Which of 10 crystals of space group Pm-3n has a longitudinal speed of sound of 4.468 km/s, within 0.090 km/s? We calculate the longitudinal speed of sound with PET-OMAD-S in UPET, one candidate at a time.

For every candidate, the mean atomic mass is already known. The table lists it.

```
candidate  mean atomic mass (u)
V3Sb                       68.6
V3Ir                       86.3
Zr3Hg                     118.6
AlMo3                      78.7
Ta3Sb                     166.2
Nb3Au                     118.9
Mo3Si                      79.0
Nb3Rh                      95.4
Nb3Sb                     100.1
Ti3Sb                      66.3
```

Earlier results for crystals of space group Pm-3n show that those with a higher mean atomic mass mostly have a lower longitudinal speed of sound. We can use this to guide our choice.

Our first calculation is for AlMo3, with a result of 6.790 km/s. We are above the target, so we go to Ta3Sb, whose mean atomic mass of 166.2 u is higher. This gives 4.484 km/s. This is within the tolerance of the target, so this crystal is the one we were looking for.